Which of the 10 films with (10-10) faces has an electron affinity of 1.4 eV, to within 0.1 eV? Calculations with HSE06 in VASP answer this, taking one candidate at a time. Before the calculations reported here, each structure was relaxed using PBE.

The table lists the band gap of each candidate as obtained in earlier calculations.

| candidate | crystal structure | film | band gap (eV) |
|---|---|---|---|
| CdSe(10-10) | – | 8 Å, Se at the surface | 2.19 |
| ScAlN2(10-10) | R-3m | 4.4 Å | 1.02 |
| InSb(10-10) | wurtzite | 8.1 Å | 1.25 |
| LiCl(10-10) | wurtzite | 10.2 Å | 7.05 |
| AgHF2(10-10) | R-3m | 8.9 Å | 2.73 |
| SiC(10-10) | P6_3mc | 10.7 Å, H-capped | 3.56 |
| ScAl3O6(10-10) | P-3m1 | 8.2 Å | 4.69 |
| LiI(10-10) | wurtzite | 11.9 Å | 5.37 |
| Al6As5P(10-10) | P31m | 18.1 Å | 2.20 |
| SnPb2Te2Se(10-10) | P-3m1 | 11.8 Å | 0.80 |

For films with (10-10) faces, earlier results indicate that the electron affinity is mostly smaller where the band gap is larger. The search uses this as a guide.

The first run, on SnPb2Te2Se(10-10), yields 3.9 eV.

Since the value lies above the target, LiI(10-10) is chosen for its larger band gap of 5.37 eV. It yields 1.9 eV.

A straight line through the last two results puts the target at a band gap of about 6.51 eV. Of the crystals left, LiCl(10-10) comes nearest, with 7.05 eV, and gives 1.4 eV.

This crystal is the one sought, and the search ends after three runs.